**Finding the pressure that gives Ga2GeTe4 (R-3m) its desired density**

At which pressure does the density of Ga2GeTe4 (R-3m) reach 7.060 g/cm³, within 0.030 g/cm³? Calculations with LDA in CP2K 2026.2 are used to answer this question. Within this study, a crystal can be computed at 0, 1.5, 3 and 4.5 GPa only.

A first calculation at 4.5 GPa yields 7.226 g/cm³.

It is well established that pressure raises the density. As the current result was too high, the setting 3 GPa was the sensible next choice, and it returned 7.060 g/cm³.

This meets the target within the tolerance, and two runs were needed in all.